At which share of Te replaced by S does ZrTeSe (single layer) have a lattice parameter a of 3.742 Å, to within 0.006 Å? Calculations with PBEsol in Quantum ESPRESSO are used to answer this. Runs are possible only at the following settings: 0, 25, 50, 75 and 100 %.

A first run at 75 % comes out at 3.717 Å. Since the value is too low and a single run gives no direction, 100 % is tried next, with a result of 3.686 Å. A straight line through the last two runs reaches the target at about 55 %. The nearest available setting is 50 %, which gives 3.743 Å. Being within the tolerance, this result concludes the search.

For reference, all runs carried out so far are collected here in the order they were made.

```
share replaced (%),a (Å)
75,3.717
100,3.686
50,3.743
```